I search for the biaxial strain in the (0001) plane that gives WMoSeS3 (P3m1) a density of 7.182 g/cm³ (tolerance 0.030 g/cm³), calculating with SevenNet-l3i5+D3(BJ) in SevenNet 0.13.0. I can only run the calculations at -4.5, -3, -1.5 and 0 %.

At -4.5 % the first run gives 7.510 g/cm³. The last result is too high, and stretching a crystal usually lowers its density. I therefore chose -3 % as the next setting. Result: 7.335 g/cm³. From a straight line through the last two runs the target should lie at about -1.7 %. At -1.5 %, the closest I can use, I get 7.168 g/cm³. That is within the tolerance, so I stop here after three runs.

I list the runs above again in the table, in the order in which they were made.

| strain (%) | density (g/cm³) |
|---|---|
| -4.5 | 7.510 |
| -3 | 7.335 |
| -1.5 | 7.168 |